The goal is the biaxial strain in its plane at which SbAsTe2Se (single layer) has a maximum zone-centre phonon frequency without LO shift of 185.30 cm⁻¹, to within 1.00 cm⁻¹. Each run uses PBE in GPAW 26.7.0. The choice of setting is limited to 0, +1.5, +3 and +6 %.

Start at 0 %. This gives 199.05 cm⁻¹.

The value from the first run is too high. That run used an extreme setting, so every remaining setting lies on one side. We try +3 % next and get 185.87 cm⁻¹.

This meets the target, 185.30 cm⁻¹, within the tolerance. The search took two runs.